This memo sets out a search for the biaxial strain in the (111) plane giving Cu2O (Pn-3m) a volume per atom of 13.3 Å³ within 0.1 Å³, using rigid-ion Morse calculations in LAMMPS. The settings that can be calculated are -1.5, 0, +1.5 and +3 %. Values in between cannot be run.

At 0 % the result is 13.0 Å³.

Because stretching a crystal usually gives it more volume, a value that is too low points towards +3 %. That setting is run next and yields 13.3 Å³. The result is within tolerance of the target of 13.3 Å³, and the search closes here.